The share of Mo replaced by Ta at which the density of states near the Fermi level of MoN (WC type) reaches 0.439 states/eV per atom, within 0.030 states/eV per atom, was determined by calculations with PBE in SIESTA 5.4.2. The settings at which runs are possible are limited to 0, 33.3, 66.7 and 100 %.

A value of 0.055 states/eV per atom was obtained from the first run, at 100 %. Since the first run already used an extreme setting and its value came out too low, the search could only continue in one direction. The next run was made at 33.3 %, which gave 0.513 states/eV per atom. Since the target falls between the results at 33.3 % and at 100 %, 66.7 % was taken next, lying between them. It gave 0.352 states/eV per atom. The target of 0.439 states/eV per atom could not be met within the tolerance. It falls between the results for 33.3 % and 66.7 %, two neighbouring settings, and of these 33.3 % is closer, with 0.513 states/eV per atom. Interpolating linearly between the two results places the target at about 49 %.